Candidates from a set of 12 crystals of three elements are calculated one at a time with PBE+U in VASP, until one shows a volume per atom of 10.6 Å³ within 0.5 Å³.

The following table gives the mean atomic mass of each candidate, available before the search.

```
candidate  structure  mean atomic mass (u)
Gd3Ag4Si6     I4/mmm                  82.4
Eu2AlHg6        C2/m                 170.5
Gd2AlCu9        Cmmm                  76.1
Ta2Ni4O9       P-3c1                  49.4
Eu3MoC7         Cmcm                  57.8
GdY4Zn5       P4/mmm                  84.0
Sc2CrO5       Cmc2_1                  27.7
Ca3Ni2O5          Cm                  31.8
LiMn2O4         Imma                  25.8
La4NiO7         C2/m                  60.5
NiTeO4        P2_1/c                  41.7
Ba3CrF10        Cmcm                  46.7
```

Among crystals of three elements, a higher mean atomic mass mostly goes with a larger volume per atom in earlier results. We use this trend to choose the next candidate.

A first calculation for Eu2AlHg6 gives 27.3 Å³. Being above the target, this points to a crystal with a lower mean atomic mass, and NiTeO4, at 41.7 u, yields 11.4 Å³. The straight line through the last two results meets the target at a mean atomic mass of about 35.2 u, so Ca3Ni2O5, with 31.8 u, comes next. It gives 12.7 Å³. With Ca3Ni2O5, the result moves the wrong way, against the rule of thumb. This means mean atomic mass does not account for everything, and we go on with the search. Since the result is too high, the next candidate has a lower mean atomic mass. For LiMn2O4 (25.8 u), we obtain 10.6 Å³. This crystal therefore matches the target of 10.6 Å³, and the search stops after four runs.